Sought is the pressure at which PdTe2 (CdI2 type) has a product of resistivity and mean free path of 12.134 ×10⁻¹⁶ Ω m², within 0.030 ×10⁻¹⁶ Ω m². Calculations with PBEsol in the unnamed plane-wave code are used. Results can be obtained at 0, 1, 2 and 3 GPa and at no intermediate or additional settings.

A first run is made at 0 GPa, giving 12.840 ×10⁻¹⁶ Ω m².
A result above the target was obtained at the very first setting, which lay at one end of the range. Only one direction was therefore left open, and 1 GPa was run next, giving 12.311 ×10⁻¹⁶ Ω m².
The last step went the right way but not far enough, so 2 GPa is tried next. It gives 12.140 ×10⁻¹⁶ Ω m².
With 12.140 ×10⁻¹⁶ Ω m² at 2 GPa, the 12.134 ×10⁻¹⁶ Ω m² target is reached after three runs.